Goal: among 8 hydrogen interstitials in crystals that contain sulfur, find one with a defect formation energy of 0.49 eV, within 0.03 eV. Defect formation energy is calculated one candidate at a time with PET-MAD-S 1.6 in UPET. For each candidate, maximum shift of a host atom is already known from earlier calculations:

\begin{tabular}{lrrr}
\hline
candidate & crystal structure & defect & max. shift of a host atom (Å) \\
\hline
NiS & P4\_2/mmc & H interstitial, cell of 33 atoms & 0.040 \\
Zn6SeS5 & Cm & H interstitial, cell of 25 atoms & 0.700 \\
Mo6SnS8 & R-3 & H interstitial, cell of 31 atoms & 0.502 \\
Cd2SeS & R-3m & H interstitial, cell of 29 atoms & 0.349 \\
WSn3S8 & R-3m & H interstitial, cell of 25 atoms & 0.260 \\
LaS & rock salt & H interstitial, cell of 33 atoms & 0.142 \\
Cd2TeS & P3m1 & H interstitial, cell of 37 atoms & 0.929 \\
Cd2HgSeS2 & P3m1 & H interstitial, cell of 25 atoms & 0.696 \\
\hline
\end{tabular}

Earlier results on hydrogen interstitials in crystals that contain sulfur show a trend: where maximum shift of a host atom is larger, defect formation energy is mostly higher. Candidates are chosen with this in mind. First candidate: the H interstitial in LaS. Defect formation energy: −0.16 eV. Result too low. Next candidate the H interstitial in Mo6SnS8, maximum shift of a host atom 0.502 Å, larger than before. Result 0.44 eV. This lies below the target. A crystal with a larger maximum shift of a host atom is tried next: the H interstitial in Cd2HgSeS2, at 0.696 Å. The result is 0.68 eV. After three runs, the search stops here. The trend in the results and the search rule place the wanted maximum shift of a host atom between 0.502 Å and 0.696 Å, and no untried crystal has a value there. The nearest was the H interstitial in Mo6SnS8's, at 0.44 eV.